### Screening crystals that contain arsenic by minimum direct gap

Which of 9 crystals that contain arsenic comes to a minimum direct gap of 1.29 eV, within 0.05 eV, is found by calculating the candidates one after another with r2SCAN in VASP 6.6.1. The atomic positions and cell shapes come from an earlier relaxation with PBEsol, a different method from the one used for the values themselves. The mean atomic mass needs no new calculation, since it is known for every candidate. Here it is.

```
candidate         structure  mean atomic mass (u)
Al4SbAs2P              Pmm2                 51.31
AlIn2SbAs2             Imm2                 88.04
Al2AsP                I-42d                 39.96
Al2Ga2As3P              R3m                 56.14
FeAs2                  Pnnm                 68.56
LiZnAs         half-Heusler                 49.08
AlGaIn2Sb2As2          Pmm2                 89.96
KCdAs                P4/nmm                 75.48
MgAs2O6            P4_2/mnm                 30.02
```

In earlier results for crystals that contain arsenic, the mean atomic mass and the minimum direct gap have mostly moved in opposite directions, so that a higher mean atomic mass meant a smaller minimum direct gap. The search follows this trend.

First in line is KCdAs, with a result of 0.70 eV. Since the value falls short, the search moves to LiZnAs, whose mean atomic mass of 49.08 u is lower. It gives 1.29 eV. The search stops at LiZnAs, whose result of 1.29 eV meets the target, after two runs.